**KAgBr2 (P-3m1): finding the thickness of a film with (10-10) faces that gives a chosen band gap**

Which thickness of a film with (10-10) faces brings the band gap of KAgBr2 (P-3m1) to 2.16 eV, within 0.01 eV? Calculations with PBE+D3, carried out in VASP, settle this. Before these calculations, the structures were relaxed with r2SCAN. Runs are possible at 3.7, 7.3, 11 and 14.7 Å and at no other setting.

A first calculation at 3.7 Å gives 2.33 eV. The opening run sat at one end of the range of settings. Its value is too high. This leaves only the settings on one side. The search continues with 7.3 Å, which yields 2.31 eV.

The last step went the right way but not far enough. The next run, further on at 14.7 Å, gives 2.09 eV. The results at 7.3 Å and 14.7 Å bracket the target. A run at 11 Å, which lies between them, yields 2.16 eV. This meets the target of 2.16 eV within the tolerance. The search stops after four runs.

For reference, the next table records every run in this section. The rows follow the order in which the runs were made.

| thickness (Å) | band gap (eV) |
|---|---|
| 3.7 | 2.33 |
| 7.3 | 2.31 |
| 14.7 | 2.09 |
| 11 | 2.16 |